# Setting the change in volume per atom of Li2TaNbO6 (Fm-3m) by adjusting the pressure

Using PBEsol in Quantum ESPRESSO 7.5, we look for the pressure that brings the change in volume per atom of Li2TaNbO6 (Fm-3m) to -1.768 %, within 0.200 %. Only the settings 2.5, 5, 7.5 and 10 GPa are available for runs.

The search begins with a run at 7.5 GPa, giving -3.362 %.

This is below the target. With only one point, the direction is not yet clear, so we try 2.5 GPa next, which gives -1.181 %.

Drawing a straight line through the last two results puts the target at roughly 3.8 GPa. We therefore run at 5 GPa, the closest setting available, and get -2.308 %.

No setting meets the tolerance. The target of -1.768 % lies between the results for 2.5 GPa and 5 GPa, which are neighbours among the available settings, but neither is close enough. The nearer of the two is 5 GPa, at -2.308 %. A straight line between the two results reaches the target at about 3.8 GPa.

Here is the full list of runs from this section, in the order they were run.

```
pressure (GPa)	change in volume (%)
7.5	-3.362
2.5	-1.181
5	-2.308
```